### Searching crystals of space group P6/mmm for a chosen elastic constant C11

Which of 12 crystals of space group P6/mmm has an elastic constant C11 of 357.38 GPa, within 20.00 GPa? We calculate the elastic constant C11 for one candidate at a time with MACE-MPA-0 in MACE. The mean nearest-neighbour distance of every candidate is known from earlier calculations. The table lists them.

```
candidate	mean nearest-neighbour distance (Å)
Cs2Zn3TeN2	2.47
NbCo6Si6	2.36
CaZn10Cd	2.70
TaMn2B6	1.92
MnB2	1.88
TiCu2	2.50
HfCo3C2	2.12
NbCo6Ge6	2.44
NbRh6Ge6	2.53
LaYRu6B4	2.34
NbIr6Ge6	2.56
MnIrGe2	2.52
```

For crystals of space group P6/mmm, earlier results show that a larger mean nearest-neighbour distance mostly goes with a lower elastic constant C11. This guides the choice.

We start with NbRh6Ge6, which gives 267.55 GPa.

The value is too low. Next comes NbCo6Si6, whose mean nearest-neighbour distance is smaller, at 2.36 Å. It gives 359.61 GPa.

So this crystal is the one. The search took two runs.